# Screening crystals of space group Pm that contain phosphorus for a target formation energy

The search covers 11 crystals of space group Pm that contain phosphorus. For each candidate, CP2K calculates the formation energy with LDA. The target is -0.163 eV/atom, with a tolerance of 0.020 eV/atom.

Each candidate has a volume per atom from earlier calculations. These values are collected in the following table.

```
candidate     volume per atom (Å³)
Sb2P2Te3Se3                 26.681
Al8As5P3                    21.424
AlGa2InAs2P2                22.190
AlGa2InPN3                  13.921
Fe3NiP4                     10.929
In4SbAsP2                   27.696
FeCoSb2PS                   16.036
Cu3PS4                      16.629
AlInSbP                     26.378
Al4As3P                     22.454
GaIn3SbP3                   25.616
```

The choice of candidates is guided by earlier results for crystals of space group Pm that contain phosphorus. In these, the formation energy is mostly higher when the volume per atom is larger.

1. The first calculation is for Al4As3P. The formation energy is -0.245 eV/atom.
2. This result is too low. The next candidate therefore has a larger volume per atom. It is GaIn3SbP3, with a volume per atom of 25.616 Å³. Its result is -0.165 eV/atom.

This is the crystal the search was looking for. It was found after two runs.